We look for the pressure that brings the maximum zone-centre phonon frequency without LO shift of GeO2 (rutile) to 863.8 cm⁻¹, allowing a deviation of 3.0 cm⁻¹. Each run uses PBEsol in Quantum ESPRESSO. Runs are possible at 0, 3, 6, 9 and 12 GPa and at no other setting.

We start at 0 GPa. The result is 816.7 cm⁻¹. Next comes 3 GPa, which gives 833.2 cm⁻¹. It is chosen because the first run, made at the extreme setting, gave a value that was too low, so only settings on the opposite side are left to try.

A linear estimate based on the last two runs gives about 8.6 GPa. Running at the nearest setting, 9 GPa, yields 863.9 cm⁻¹. This meets the target of 863.8 cm⁻¹ within the tolerance, and the search ends.

For reference, all runs from this solution are collected here in the order they were carried out.

```
pressure (GPa)	max. phonon at Γ, no LO shift (cm⁻¹)
0	816.7
3	833.2
9	863.9
```